Worked exercise: from a list of 10 crystals of two elements, identify one with a minimum direct gap of 4.34 eV, give or take 0.10 eV. The calculations use HSE06@PBE in GPAW and are done one by one. The crystal structures had been relaxed beforehand with rVV10.

We start from the following table, which gives the known mean atomic mass of each candidate.

| candidate | structure | mean atomic mass (u) |
|---|---|---|
| MoO3 | P2_1/m | 36.0 |
| PbO | P4/nmm | 111.6 |
| WTe2 | P6_3/mmc | 146.3 |
| GaP | P6_3/mmc | 50.3 |
| GeTe | rock salt | 100.1 |
| WO2 | P6_3/mmc | 71.9 |
| MoS2 | R3m | 53.4 |
| MoSe2 | R3m | 84.6 |
| MoO3 | Pnma | 36.0 |
| Sb2Se3 | Pnma | 96.1 |

Previous results for crystals of two elements suggest that a higher mean atomic mass generally accompanies a smaller minimum direct gap. The choice of candidate is guided by this.

The search opens with MoS2, which gives 2.08 eV. That is too low, so we turn to a crystal with a lower mean atomic mass: MoO3 (P2_1/m), whose mean atomic mass is 36.0 u. It gives 4.36 eV. This is the crystal that meets the target of 4.34 eV, and we stop after two runs.